Among 11 crystals of space group R-3m, we look for a minimum direct gap of 3.26 eV. Anything within 0.10 eV will do. The minimum direct gap comes from HSE06 calculations in VASP, done for one candidate after another. All structures had already been relaxed with r2SCAN+rVV10. The calculations here used those structures.

The table below lists the mean atomic mass of each candidate. These values are already known.

| candidate | mean atomic mass (u) |
|---|---|
| SnBiSbTe4 | 137.1 |
| Sc2Te2Se | 84.8 |
| Tl2O | 141.6 |
| Pb4Sb2Te2S5 | 114.4 |
| Pb4As2Te2S5 | 107.2 |
| PbSb2Te4 | 137.3 |
| Pb4Bi2Te2S5 | 127.9 |
| InS | 73.4 |
| BS | 21.4 |
| GeBi2Te4 | 143.0 |
| Bi2Te2S | 141.0 |

Among crystals of space group R-3m, a higher mean atomic mass mostly goes with a smaller minimum direct gap. This guides our choice.

First up: Tl2O. We get a minimum direct gap of 1.16 eV. With the result below the target, the search moved to InS, whose mean atomic mass is lower at 73.4 u, and obtained 1.64 eV. To bring the value up, the next candidate has a lower mean atomic mass: BS (21.4 u). The result is 4.31 eV. So far, nothing fits. Our rule, applied to the results, narrows the mean atomic mass to the range from 21.4 u to 73.4 u. We have no untried crystal in that range. The best we found was BS, at 4.31 eV.